This search looks for the biaxial strain in the (110) plane at which the volume per atom of InCoCuAu (F-43m) equals 13.78 Å³, to within 0.03 Å³. All runs are done with LDA in Quantum ESPRESSO. Runs can only be done at -3.6, -2.4, -1.2 and 0 %.

The first run, at 0 %, gives 13.95 Å³.

The current result is too high, and stretching a crystal usually gives it more volume. The search therefore continues with −1.2 %, which gives 13.76 Å³.

That meets the target within the tolerance, so the search finishes with two runs.